**Screening crystals that contain sodium for a target formation energy**

Which of 14 crystals that contain sodium has a formation energy of -0.70 eV/atom, within 0.09 eV/atom? The formation energy is calculated for one candidate at a time with MACE-MPA-0 in MACE.

The table below lists the mean nearest-neighbour distance of each candidate, taken from previous calculations.

| candidate | mean nearest-neighbour distance (Å) |
|---|---|
| Na2Mn2BiAs (P4mm) | 2.799 |
| NaLiGeTeO6 (R3) | 1.979 |
| Ba2Na3LaO6 (P4/mmm) | 2.305 |
| Na3NbO8 (I-42m) | 1.772 |
| Na4SeO5 (P-1) | 2.004 |
| Na2Ga2Si3GeO12 (P1) | 1.758 |
| Na5InSe4 (P2_1/m) | 2.787 |
| Na6GeSe (P-6m2) | 2.972 |
| NaSrGa6 (P4/mmm) | 3.025 |
| NaTiCu3Se4 (P-43m) | 2.472 |
| Na4SrCO (P-6m2) | 2.456 |
| NaCu4S2O2 (P3m1) | 2.085 |
| Rb2NaTi2AgO6 (C2) | 2.111 |
| BaNaNbBiO6 (F-43m) | 2.238 |

In earlier results for crystals that contain sodium, the mean nearest-neighbour distance and the formation energy mostly rise together, so that a larger mean nearest-neighbour distance tends to accompany a higher formation energy. This informs the choice of candidate. The search starts with Na3NbO8, and the result is -1.48 eV/atom. The value lies below the target. Moving to a larger mean nearest-neighbour distance, the next choice is Rb2NaTi2AgO6 (mean nearest-neighbour distance: 2.111 Å), with the result -2.33 eV/atom. Rb2NaTi2AgO6 does not follow the expected trend: its result lies further from the target. This shows that mean nearest-neighbour distance is not all that counts. The search continues. Since the value falls short of the target, the next candidate has a larger mean nearest-neighbour distance. This is Na6GeSe (2.972 Å), which yields -0.37 eV/atom. Drawing a straight line through the last two points gives a mean nearest-neighbour distance of approximately 2.827 Å. Among the candidates not yet calculated, Na2Mn2BiAs (2.799 Å) is nearest, and it gives -0.15 eV/atom. Against expectation, Na2Mn2BiAs gives a value further from the target. Mean nearest-neighbour distance evidently does not decide the outcome alone, and the search proceeds. Being too high, the last result points to a smaller mean nearest-neighbour distance. NaTiCu3Se4, with 2.472 Å, is calculated next and gives -0.70 eV/atom. This crystal therefore meets the requirement, and the search concludes after five runs.